Sought: the pressure that brings the density of Si3GeSn2 (I-4m2) to 4.348 g/cm³, within 0.008 g/cm³. Each run uses GFN1-xTB in tblite 0.8.0. Only the settings 0, 1, 2 and 3 GPa are available for calculation, and no values in between can be run.

First, 0 GPa: the run gives 4.239 g/cm³. It is known that pressure raises the density. Because the current value is too low, the next run used 2 GPa and obtained 4.353 g/cm³. This meets the target. The answer is 2 GPa, with 4.353 g/cm³, found in two runs.